**Mg2Zn2Te3Se (Fmm2): finding the strain along [100] under uniaxial stress that gives the wanted volume per atom**

At which strain along [100] under uniaxial stress does the volume per atom of Mg2Zn2Te3Se (Fmm2) reach 29.114 Å³, within 0.010 Å³? I answered this with r2SCAN calculations in GPAW. The only settings available for runs are -1.5, -1, -0.5 and 0 %.

At 0 % the result is 29.237 Å³. The result so far is too high. Since stretching a crystal usually gives it more volume, I moved to -0.5 %, which gives 29.173 Å³. From a linear estimate over the last two runs, the target should be near -0.96 %. The nearest setting I can use is -1 %: 29.107 Å³. That is within the tolerance, so the search ends here.

The table below lists every run from this page in the order they were done.

```
strain (%)  volume per atom (Å³)
0                         29.237
-0.5                      29.173
-1                        29.107
```